## Volume per atom of SrZr2PbO6 (I-42m) as a function of strain along [100] under uniaxial stress

Using SevenNet 0.13.0 with SevenNet-0, we search for the strain along [100] under uniaxial stress that brings the volume per atom of SrZr2PbO6 (I-42m) to 14.631 Å³ within 0.010 Å³. The accessible settings are restricted to 0, +1, +2 and +3 %.

We begin at +1 % and obtain 14.572 Å³. With the value too low, the next step follows from physics: stretching a crystal usually gives it more volume. Hence +2 %, giving 14.638 Å³.

The result lies within tolerance, so the search stops after two runs. By interpolation, the value 14.631 Å³ itself corresponds to about +1.89 %.